The aim of this series of runs is to find the biaxial strain in the (001) plane at which the strain normal to the plane of BaFeCoAs2 (I-4m2) reaches −1.61 %, within 0.30 %. Each run is a MACE-MPA-0 calculation in MACE 0.3.16. Calculations in this data set can be run only at -2, -1, +1 and +2 %, and no intermediate settings are available.

Starting at −2 %, the value obtained is 2.91 %.

The result up to here was too high. Given that a crystal that is stretched in a plane usually gets thinner across it, the appropriate next setting was +1 %, and it gave −1.53 %.

That result lies close enough to the target of −1.61 %, and no further runs were needed.